This entry seeks a crystal with a density of 6.324 g/cm³, within 0.300 g/cm³, among 10 crystals that contain titanium. Each candidate is calculated in turn with r2SCAN, using GPAW.

The following table gives the known mean atomic mass of every candidate.

| candidate | mean atomic mass (u) |
|---|---|
| TiAlRu2 (Heusler) | 69.25 |
| TiRu2W (P4/mmm) | 108.46 |
| TiCl2 (fluorite) | 39.59 |
| TiAl6Mo (C2/m) | 38.21 |
| Hf4Ti2CN5 (P-3m1) | 74.31 |
| TiPtSi (Pnma) | 90.34 |
| Sr2HfTiO6 (P4mm) | 49.76 |
| MgTi2Ga (I-4m2) | 47.44 |
| TiMnAlPt (F-43m) | 81.22 |
| Y3TiO6 (P-62m) | 41.06 |

Earlier results for crystals that contain titanium show that those with a higher mean atomic mass mostly have a higher density. This guides the choice of candidate.

1. The first calculation, for Hf4Ti2CN5, yields 11.076 g/cm³.
2. The result exceeds the target. The next candidate is therefore TiCl2, whose mean atomic mass is lower at 39.59 u, and it yields 3.212 g/cm³.
3. Linear estimation from the last two results points to a mean atomic mass near 53.33 u. Sr2HfTiO6, whose mean atomic mass is 49.76 u, is the closest left, and it gives 6.308 g/cm³.

The result falls within the tolerance of the target, so this is the crystal being sought.